**The density of states near the Fermi level of films that contain tantalum and the closest match to a target**

Which of 16 films that contain tantalum has a density of states near the Fermi level of 1.083 states/eV per atom, within 0.030 states/eV per atom? The density of states near the Fermi level is calculated with PBEsol in VASP 6.6.1, one candidate at a time. Each candidate's mean nearest-neighbour distance, as found in earlier calculations, appears in the table below.

| candidate | crystal structure | film | mean nearest-neighbour distance (Å) |
|---|---|---|---|
| TaWO4(110) | I4_1md | 9.8 Å | 1.95 |
| TaNb2CN2(010) | Imm2 | 6.6 Å | 2.12 |
| TaSi2C3(11-20) | P3m1 | 4.7 Å | 1.86 |
| HfTa2N3(10-10) | – | 8 Å, Hf at the surface | 2.16 |
| Ta2N(110) | I4_1/amd | 6.2 Å | 2.04 |
| TaN(10-11) | P-62m | 7.3 Å | 2.03 |
| TaCo2Si3(111) | – | 12 Å, Ta at the surface | 2.31 |
| TaP4(001) | C2/c | 11.1 Å | 2.25 |
| TaRu(11-20) | R-3m | 4.4 Å | 2.62 |
| Ta2SeC(010) | Imm2 | 4.8 Å | 2.26 |
| TaW(100) | Cmmm | 11.2 Å | 2.70 |
| Ta3CN2(010) | Imm2 | 4.5 Å | 2.01 |
| TaSi2(0001) | P6_222 | 10.9 Å | 2.58 |
| TaVO4(100) | I-4m2 | 5.8 Å | 1.89 |
| TiTaCoRu(110) | P4mm | 6.4 Å | 2.55 |
| TaNbC2(11-20) | P-6m2 | 3.7 Å | 2.09 |

Earlier results for films that contain tantalum show that those with a larger mean nearest-neighbour distance mostly have a higher density of states near the Fermi level. This guides the choice among the candidates.

Starting with TaVO4(100), the result is 0.454 states/eV per atom.

Since the value lies below the target, TiTaCoRu(110) is chosen next for its larger mean nearest-neighbour distance of 2.55 Å. It yields 0.771 states/eV per atom.

Too low, so the search moves to a larger mean nearest-neighbour distance. The choice is TaW(100), with 2.70 Å, which gives 1.095 states/eV per atom.

This crystal meets the target of 1.083 states/eV per atom within the tolerance and is the one that was looked for.